The target is a transverse strain of -0.70 % ± 0.07 % for TaAl3 (I4/mmm). The required strain along [001] under uniaxial stress is found from EAM runs in LAMMPS 22 Jul 2025. The accessible settings are restricted to -2, -1, +1 and +2 %.

We begin at -2 % and obtain 0.71 %.

The result so far is too high. Given that a crystal that is stretched in one direction usually shrinks across it, -1 % is run next and yields 0.34 %.

From a straight line through the last two points, the target lies near +1.8 %. The run at +2 %, closest to it, yields -0.66 %.

With this result within tolerance, the search for -0.70 % ends.